This search targets a volume per atom of 33.950 Å³ (within 1.000 Å³) among 12 crystals that contain rubidium. I calculate candidates one by one with PBEsol in VASP 6.6.1.

The mean atomic mass is already known for every candidate and is listed below.

| candidate | mean atomic mass (u) |
|---|---|
| Rb2SI3Br3 (R3m) | 91 |
| CsRbAu2O4 (Amm2) | 85 |
| Rb2LiInCl6 (Fm-3m) | 51 |
| CsRbZrF6 (P3m1) | 47 |
| Rb2LiVS4 (Fddd) | 45 |
| Rb2GeSnI6 (P4/mmm) | 112 |
| Cs3Rb2I3Br2 (I4/mmm) | 111 |
| Rb2Pd3S4 (Fddd) | 69 |
| Rb3KH4 (Pm-3m) | 37 |
| RbBr (zinc blende) | 83 |
| CsRbAgSbCl6 (F-43m) | 66 |
| RbLaTa2O7 (P4/mmm) | 63 |

Earlier results for crystals that contain rubidium show that those with a higher mean atomic mass mostly have a larger volume per atom. I use this trend to guide the choice of the next candidate. I begin with CsRbAu2O4 and find a volume per atom of 22.996 Å³. The result falls short of the target. I therefore choose Cs3Rb2I3Br2, whose mean atomic mass is higher at 111 u, and obtain 49.516 Å³. A straight line through the last two results puts the target at a mean atomic mass of about 96 u. Of the remaining candidates, Rb2SI3Br3 (91 u) comes closest and gives 34.518 Å³. I therefore take this crystal as the one I was looking for, since its result meets the target within the tolerance. In total I made three runs.